Calculations with r2SCAN in VASP 6.6.1 are used to locate the biaxial strain in its plane at which Mo2Se3S (single layer) has a minimum direct gap of 1.652 eV, within 0.010 eV. Calculations are available only at -1.5, -0.75, 0, +0.75 and +1.5 %.

The first run, at 0 %, gives 1.575 eV.

Since the result is too low and its dependence on the setting is not yet known, a second run follows at −0.75 %. It yields 1.652 eV.

This satisfies the tolerance around the target 1.652 eV, and the search concludes after two runs.